Which of 16 crystals of three elements has an effective electron mass of 0.44 mₑ, to within 0.03 mₑ? To answer this, the effective electron mass is calculated candidate by candidate with LDA, using SIESTA 5.4.2.

Earlier calculations provide the band gap for every candidate, and these values are collected in the table below.

```
candidate         structure  band gap (eV)
MgZn3O4                  Cc            1.5
Al2PbO4                Ama2            3.7
In2IBr                   Cm            0.7
SrSnO3     cubic perovskite            1.2
Mg2PI                  P3m1            1.2
In3Se2S                  Cm            0.3
Ga3In2P5                R3m            0.9
RbLiS                P4/nmm            3.0
SrSnO3               P4/mbm            1.7
Hf3Ge3N8                 C2            1.5
ZnHgS2                   Cm            0.6
MgSnO3                 P4mm            1.3
ScAl5N6                P3m1            3.0
Na4H3Cl               Pm-3m            3.2
LiZnN                 P-43m            1.1
ZnIn2Te4                I-4            0.8
```

Earlier results for crystals of three elements show that those with a larger band gap mostly also have a larger effective electron mass, and this guides the choice of the next candidate.

We begin with LiZnN, and the calculation gives 0.18 mₑ. This is too low, so the next candidate should have a larger band gap. We choose SrSnO3 (P4/mbm), whose band gap is 1.7 eV, and obtain 0.27 mₑ. Because the last result is too low, we move to RbLiS, whose band gap of 3.0 eV is larger. The calculation yields 0.31 mₑ. The result is below the target, so we continue with Al2PbO4, a candidate with a larger band gap (3.7 eV), and obtain 1.04 mₑ. The result is above the target, so we continue with Na4H3Cl, a candidate with a smaller band gap (3.2 eV), and obtain 0.44 mₑ. With this value inside the tolerance, the crystal sought has been found, and the search ends after five runs.